Screening crystals of two elements by elastic constant C11

Among 10 crystals of two elements, we look for one with an elastic constant C11 of 338 GPa ± 20 GPa. Candidates are calculated one by one with LDA in VASP 6.6.1. Each candidate's mean nearest-neighbour distance is already available from earlier calculations, as shown here.

| candidate | structure | mean nearest-neighbour distance (Å) |
|---|---|---|
| TaC | zinc blende | 2.066 |
| Fe4N | Pm-3m | 1.974 |
| Li3Au | Fm-3m | 2.642 |
| Be5Co | F-43m | 2.121 |
| CoAg | WC type | 2.641 |
| SiGe | wurtzite | 2.388 |
| LiI | rock salt | 2.906 |
| BaLi5 | P6/mmm | 3.090 |
| NbB2 | P6/mmm | 1.990 |
| Cd2C | antifluorite | 2.482 |

Among crystals of two elements, a larger mean nearest-neighbour distance has mostly gone with a lower elastic constant C11 in earlier results, and the search uses this. The first candidate is SiGe, with an elastic constant C11 of 174 GPa. Since the value falls short of the target, we pick TaC, with a smaller mean nearest-neighbour distance of 2.066 Å. Its result is 349 GPa. This is the crystal the search was looking for. It took two runs.